We look for a crystal among 12 crystals of space group Pm-3m that contain sulfur with an effective hole mass of 0.31 mₑ. A result within 0.01 mₑ counts. Each candidate is calculated on its own with PBEsol in VASP 6.6.1. The table below lists the band gap of each candidate. These values come from earlier calculations.

```
candidate	band gap (eV)
Sr4SeS3	2.2
BaSr3S4	2.1
Li8Se3S	2.8
Sr3PbS4	1.4
Ba4S3O	1.5
CaMg3S4	2.4
Li8SeS3	2.9
Ba4SeS3	2.0
Li8TeS3	2.4
Mg4Te3S	0.5
Ca4TeS3	1.9
Ba3MgS4	0.8
```

Earlier results for crystals of space group Pm-3m that contain sulfur show a trend. Those with a larger band gap mostly have a larger effective hole mass. I used this to choose the next candidate. Our first candidate is Ba4S3O, with a calculated effective hole mass of 1.20 mₑ. The value is too high, so the next crystal needs a smaller band gap. We try Mg4Te3S (0.5 eV) and get 0.31 mₑ. Mg4Te3S gives 0.31 mₑ, which is close enough to 0.31 mₑ. The search is finished after two runs.